We look for a crystal among 8 crystals of space group Pm-3m that contain carbon with a shear modulus of 175.62 GPa. A result within 1.00 GPa counts. Each candidate is calculated on its own with r2SCAN in VASP. Earlier calculations give the volume per atom for each candidate. They are listed in the table below.

```
candidate	volume per atom (Å³)
Zr3VC4	12.147
Zr3TaC4	12.506
Ti4CN3	9.664
Hf3MoC4	11.831
HfAg3C	16.235
Hf3VC4	11.660
Zr4CN3	12.313
Hf4CN3	11.707
```

I used a trend from earlier results for crystals of space group Pm-3m that contain carbon. In these, a larger volume per atom mostly comes with a lower shear modulus.

1. We start with Hf4CN3. The result is 185.76 GPa.
2. Since the result is too high, we look for a larger volume per atom. Hf3MoC4 has 11.831 Å³. Its result is 197.65 GPa.
3. With Hf3MoC4, we got further from the target. This does not fit the rule of thumb. The volume per atom is only part of the story. The search continues. Since the result is too high, we look for a larger volume per atom. Zr4CN3 has 12.313 Å³. Its result is 166.62 GPa.
4. A straight line through the last two results puts the target at a volume per atom of about 12.173 Å³. Of the crystals left, Zr3VC4 comes closest, at 12.147 Å³. It gives 175.11 GPa.

This is within the tolerance. So this crystal is the one, found after four runs.